Finding the biaxial strain in the (100) plane that sets the density of AlGa2InSb4 (P-4m2)

Here the biaxial strain in the (100) plane is varied until the density of AlGa2InSb4 (P-4m2) lies within 0.01 g/cm³ of 5.10 g/cm³. Every run uses PBE and the program VASP. We are restricted to the settings -1.5, -1, -0.5 and 0 %, since runs are possible at these and at no others.

The opening run is made at 0 %, and it returns 5.04 g/cm³. Our value is too low at this stage. Since stretching a crystal usually lowers its density, the next setting to try is −0.5 %, and it gives 5.07 g/cm³. A straight line through the last two runs reaches the target at about −1.00 %. The nearest available setting is −1 %, which gives 5.10 g/cm³. This is within the tolerance, so the search stops here.